We're looking through 12 crystals that contain zinc for a volume per atom of 18.0 Å³, with a tolerance of 0.6 Å³. The volume per atom of each candidate is calculated with PBE in VASP as we go.

What we have to start with is the mean atomic mass of each one:

```
candidate         structure  mean atomic mass (u)
ZnIn2O4              spinel                  51.3
K2ZnTe2                Ibam                  79.8
ZnAlGaSe4               I-4                  68.3
Zn2CdCuO4                Pm                  46.3
NaZnF3     cubic perovskite                  29.1
Zn2SeO                 Cmmm                  56.4
ZnTe               wurtzite                  96.5
HfZn2SnO6                Cm                  52.4
EuZn2As2              P-3m1                  86.5
Zr3Zn4W3               Amm2                 108.7
BaZnFeAs2              Pnma                  81.7
ZnBeS2                 P3m1                  34.6
```

Because earlier results for crystals that contain zinc show a higher mean atomic mass mostly paired with a larger volume per atom, the mean atomic mass guides which candidate to try.

First up is ZnBeS2, at 17.3 Å³. Below the target. Next is Zn2CdCuO4, whose mean atomic mass is higher at 46.3 u, giving 13.3 Å³. That didn't go as expected. With Zn2CdCuO4 we landed further from the target, so clearly the mean atomic mass isn't all that matters. With the result too low, the search moved to a higher mean atomic mass: Zn2SeO (56.4 u), which gave 18.1 Å³. So the search is over, since this crystal is the one being looked for.